We search 17 crystals of space group P3m1 for a shear modulus of 58.9 GPa, within 4.0 GPa, calculating one candidate after another with PBEsol as implemented in VASP 6.6.1.

For reference, the following table lists the volume per atom of each candidate, taken from earlier calculations.

| candidate | volume per atom (Å³) |
|---|---|
| GeSn | 28.6 |
| Cu2BrCl | 20.2 |
| Al5BAs6 | 21.4 |
| MgCdSeS | 25.3 |
| Ta2VMoC2 | 12.6 |
| Zn4TeSeS2 | 22.1 |
| LaEuO3 | 15.0 |
| In6Sb2AsP3 | 28.8 |
| FeNiPt | 12.6 |
| GaIn2N3 | 14.1 |
| Al5BSb6 | 27.4 |
| MgTiAlInN4 | 12.0 |
| InBP2 | 17.7 |
| CdHg3TeS3 | 27.5 |
| CsTiTlBr6 | 32.0 |
| MgHg2AsP | 21.4 |
| Mg3AsP | 20.1 |

The choice is guided by earlier results for crystals of space group P3m1: those whose volume per atom is larger mostly have a shear modulus that is lower.

The first candidate is In6Sb2AsP3, with a shear modulus of 23.9 GPa.

Since the result is below the target, the next candidate should have a smaller volume per atom. We pick Zn4TeSeS2 (22.1 Å³), which gives 28.7 GPa.

The last result is too low, which points to a crystal with a smaller volume per atom. For LaEuO3, with 15.0 Å³, we get 44.4 GPa.

That is too low, so we turn to a crystal with a smaller volume per atom: MgTiAlInN4, whose volume per atom is 12.0 Å³. It gives 62.0 GPa.

That settles it: this is the crystal the search set out to find.